# Setting the density of TiVO4 (P2_1/c) by varying the biaxial strain in the (001) plane

Sought: the biaxial strain in the (001) plane that brings the density of TiVO4 (P2_1/c) to 4.565 g/cm³, within 0.004 g/cm³. Each run uses LDA in VASP. Only the settings 0, +0.5, +1 and +1.5 % are available for calculation, and no values in between can be run.

Starting at 0 %, the result is 4.617 g/cm³. It is known that stretching a crystal usually lowers its density. Because the current value is too high, the next run used +1 % and obtained 4.563 g/cm³. That result is within the tolerance, and the search stops after two runs. Between the runs, interpolation puts exactly 4.565 g/cm³ at about +0.963 %.